The minimum optical phonon frequency of HfGeO4 (Cmmm) depends on the biaxial strain in the (001) plane. The setting at which it reaches 146.1 cm⁻¹, within 2.0 cm⁻¹, is located here by calculations with LDA in VASP. Calculations can be performed only at the following settings: -1, 0, +1 and +2 %.

The initial run is made at 0 %. It gives 128.4 cm⁻¹. This is too low. Since a single run does not show in which direction to proceed, a second run is made at +2 %. It gives 145.7 cm⁻¹. This result agrees with the target of 146.1 cm⁻¹ within the tolerance, and the search ends after two runs.